**Finding the strain along [0001] under uniaxial stress at which CdS (wurtzite) reaches a target maximum zone-centre phonon frequency without LO shift**

At which strain along [0001] under uniaxial stress does the maximum zone-centre phonon frequency without LO shift of CdS (wurtzite) reach 295.20 cm⁻¹, within 0.40 cm⁻¹? This section answers the question with AM05 calculations in VASP 6.6.1. Calculations are available only at -2, -1, 0, +1 and +2 %.

The search starts at 0 %, where the result is 291.90 cm⁻¹. This is too low, and a single run does not show which direction raises it, so a second run is made at +2 %. It gives 287.08 cm⁻¹. A straight line through the previous two results crosses the target at about -1.4 %. Taking the nearest available setting, -1 %, yields 293.92 cm⁻¹. A straight line through the last two runs reaches the target at about -1.6 %. The nearest available setting is -2 %, which gives 295.10 cm⁻¹. The result is close enough to 295.20 cm⁻¹ to lie within the tolerance, so the search stops here.